The density of MgZnO2 (R3m) and the share of Mg replaced by Cd needed to reach a given value

For MgZnO2 (R3m), we look for the share of Mg replaced by Cd that brings the density to 4.8 g/cm³, allowing a deviation of 0.2 g/cm³, and we do so by running r2SCAN+D3(BJ)-ATM calculations in the unnamed code. Here the choice is limited: a run can be performed at 0, 33.3, 66.7 and 100 %, and at no other setting.

The first run, at 100 %, gives 6.3 g/cm³. The first run was made at one end of the range of settings, and its value came out too high. Only settings on one side of it are left to try, so we turn next to 66.7 %, which gives 5.7 g/cm³.

Going on in the same direction, to 33.3 %, because the last step did not go far enough, we obtain 5.1 g/cm³. That step moved the right way yet fell short, so the next run is at 0 %, further along, and it yields 4.3 g/cm³. No available setting meets the target of 4.8 g/cm³. It lies between the results for 0 % and 33.3 %, which are neighbours, but both miss the tolerance. Of these, 33.3 % comes closest with 5.1 g/cm³, and linear interpolation places the target at about 21 %.

It is helpful to see the whole sequence at once, so the table below gives each run described above in the order in which it was carried out.

```
share replaced (%)  density (g/cm³)
100                             6.3
66.7                            5.7
33.3                            5.1
0                               4.3
```